# Selecting from crystals that contain niobium by their densities

Among 13 crystals that contain niobium, the task is to identify a crystal whose density equals 8.007 g/cm³ within 0.300 g/cm³. Each candidate in turn is calculated with BEEF-vdW in VASP.

The table below lists the candidates together with their mean atomic mass, which is already known.

```
candidate	structure	mean atomic mass (u)
NbMoSi	P-62m	72.31
LuNbO4	I4_1/a	55.31
BaNaNb2O6	P4/mmm	44.21
Ba2NbO4	I4/mmm	61.65
NbAs	I4_1md	83.91
Nb3Co2Cu	P4/mmm	76.69
NbAlPb2O6	Fm-3m	63.03
NbAl5Rh4	P4/mmm	63.95
Ta4Nb	I4/m	163.34
TiNbSi2Ge2	F222	57.03
NbPt2Mo5	P-4m2	120.35
NbMo2Te4Se2	P3m1	105.91
ZrTa8Nb	P-1	163.17
```

Among crystals that contain niobium, earlier results show that those with a higher mean atomic mass mostly also have a higher density. This trend guided the choice of candidates.

The first candidate is Nb3Co2Cu, and its density comes out as 8.746 g/cm³.

With the result too high, NbAl5Rh4 is chosen next for its lower mean atomic mass of 63.95 u. It gives 7.448 g/cm³.

The last two results define a straight line that reaches the target at a mean atomic mass of about 69.44 u. Of the candidates not yet calculated, NbMoSi (72.31 u) is closest, and its result is 7.735 g/cm³.

This value meets the target within the tolerance, so this crystal is the one being looked for.